The question here is which of 11 crystals of space group R3m has a band gap of 1.047 eV, within 0.040 eV. We calculate the band gap one candidate at a time, with G0W0@PBEsol in VASP. We started from structures that had been relaxed with PBE+D3(BJ). Each candidate's mean atomic mass is available from the outset and is listed below.

| candidate | mean atomic mass (u) |
|---|---|
| Ga2PBr | 62.6 |
| GaSe | 74.3 |
| Sc2TeSe2 | 75.1 |
| GaInSe2 | 85.6 |
| BiAsTeSe2 | 113.9 |
| In2PBr | 85.1 |
| Al2PBr | 41.2 |
| BiSbTeSe2 | 123.3 |
| In2SeS | 85.2 |
| InSbTe2S | 104.8 |
| MoS2 | 53.4 |

In earlier results for crystals of space group R3m, the band gap was mostly smaller where the mean atomic mass was higher. We use that to pick the next candidate.

Our first calculation is for BiAsTeSe2, with a result of 0.640 eV. We need to go up, so we try In2SeS, whose mean atomic mass of 85.2 u is lower. The calculation gives 1.131 eV. A straight line through the last two results puts the target at a mean atomic mass of about 90.1 u. Of the candidates left, GaInSe2 comes nearest with 85.6 u, and it gives 1.052 eV. That matches 1.047 eV within the tolerance, so this crystal is the one, found after three runs.